We want to find the biaxial strain in the (100) plane at which AlGaO3 (Cm) has a minimum direct gap of 3.472 eV, allowing 0.006 eV either way. Each run is a calculation with PBE in SIESTA. The geometry of each crystal comes from an earlier relaxation with PBEsol, a separate method. Runs are available at -2.4, -1.6, -0.8 and 0 % and at no other settings.

Starting at −1.6 %, the calculation returns 3.433 eV.

The value is below the target, but a single run does not show the direction. A second run at 0 % gives 3.344 eV.

A straight line through the last two runs reaches the target at about −2.30 %. The nearest available setting is −2.4 %, which gives 3.472 eV.

This is within the tolerance of the target, so the search ends here after three runs.